## Adjusting pressure to obtain a given volume per atom for TiPd4Ge (P-6m2)

This section determines the pressure at which TiPd4Ge (P-6m2) attains a volume per atom of 15.13 Å³, within 0.04 Å³, using MACE-MPA-0 calculations carried out in MACE. Calculations are available at 0, 3, 6 and 9 GPa and at no other settings.

A first calculation is made at 0 GPa and returns 15.39 Å³. With the current result too high, the next step follows from the fact that pressure lowers the volume per atom. That step is 3 GPa, and its value is 15.11 Å³. That is close enough to the target of 15.13 Å³, so no further run is needed.